**Crystals that contain silicon: locating a target minimum direct gap**

Among 12 crystals that contain silicon, which has a minimum direct gap of 8.382 eV, within 0.200 eV? We calculate the minimum direct gap for one candidate after another with PBE0@PBE in GPAW. Before the calculations, each structure was relaxed using PBEsol. The candidates and their known mean atomic masses:

| candidate | mean atomic mass (u) |
|---|---|
| SiGeO4 (I4_1md) | 27.5 |
| Si5GeC6 (P31m) | 23.8 |
| Si2As2O (Cmc2_1) | 44.4 |
| SiCO4 (P6_3mc) | 17.3 |
| Cd4SiGeO8 (P3m1) | 48.5 |
| Al2SiGeO7 (Cm) | 24.2 |
| SiGeO4 (I-4m2) | 27.5 |
| SiGe3O8 (C2/m) | 31.2 |
| Os2Si3 (Pbcn) | 92.9 |
| SiGeSn2O8 (Pmmm) | 38.8 |
| MgSiN2 (Pna2_1) | 20.1 |
| Si7Sn (P-4m2) | 39.4 |

In earlier results for crystals that contain silicon, crystals with a higher mean atomic mass mostly have a smaller minimum direct gap. This rule, which applies to crystals that contain silicon, directs the search. A first calculation, for Si5GeC6, yields a minimum direct gap of 3.864 eV. The result falls short of the target. We therefore choose SiCO4, whose mean atomic mass is lower (17.3 u), and obtain 8.318 eV. The search therefore ends with this crystal.